# Searching films with (11-20) faces for a target electron affinity

Using PBE in CP2K, we go through 12 films with (11-20) faces one by one, looking for an electron affinity of 4.47 eV within 0.09 eV. For each candidate, the band gap from earlier calculations is as follows.

| candidate | crystal structure | film | band gap (eV) |
|---|---|---|---|
| AlGaInAs3(11-20) | P3m1 | 4.2 Å | 1.69 |
| Cd2AsCl(11-20) | P3m1 | 4.5 Å | 1.78 |
| Al2AsP(11-20) | R3m | 5.9 Å | 0.36 |
| Al2SbAs(11-20) | R3m | 4.2 Å | 1.73 |
| Sc2SeC(11-20) | P3m1 | 5.7 Å | 0.97 |
| ZnHgSe2(11-20) | R3m | 4.2 Å | 1.68 |
| CuAgBr2(11-20) | R3m | 8.4 Å | 0.85 |
| KYS2(11-20) | R-3m | 4.1 Å | 3.04 |
| Si2Sn(11-20) | P-3m1 | 6.2 Å, H-capped | 1.54 |
| LaAgO2(11-20) | R-3m | 7.7 Å | 2.40 |
| SiGe2Sn(11-20) | R3m | 8.3 Å, H-capped | 1.02 |
| CdSiN2(11-20) | R3m | 4.8 Å | 0.47 |

For films with (11-20) faces, earlier calculations suggest that the band gap and the electron affinity tend to move in opposite directions: a larger band gap mostly means a smaller electron affinity. That guides which candidate to try.

Our first calculation is for Al2AsP(11-20) and gives 5.18 eV. The result is too high, so the next band gap should be larger. Sc2SeC(11-20) has 0.97 eV. It gives 2.62 eV. Following a straight line through the two latest results, we aim for a band gap of about 0.53 eV. That points to CdSiN2(11-20) (0.47 eV), which gives 4.65 eV. The value lies above the target, and CuAgBr2(11-20), whose band gap of 0.85 eV is larger, is tried next. The result is 4.26 eV. No candidate left to try has a band gap between 0.47 eV and 0.85 eV, which is where the results so far and the search rule place the wanted crystal. The search therefore ends without finding it. For reference, the closest value was 4.65 eV, for CdSiN2(11-20).